**Tuning the volume per atom of ZnPt3 (Cu3Au type) by strain along [001] under uniaxial stress**

For ZnPt3 (Cu3Au type), the strain along [001] under uniaxial stress is sought at which the volume per atom comes to 14.543 Å³, with a tolerance of 0.005 Å³. Each run uses PBEsol as implemented in GPAW. The available runs are restricted to the settings 0, +1, +2 and +3 %.

Starting at +2 %, the calculation returns 14.604 Å³. As the current value is too high and stretching a crystal usually gives it more volume, the search moves to +1 %. The result there is 14.570 Å³.

Drawing a straight line through the two most recent results gives about +0.2 % for the target. The run at 0 %, the nearest available setting, gives 14.542 Å³. This meets the target within the tolerance, and the search is concluded.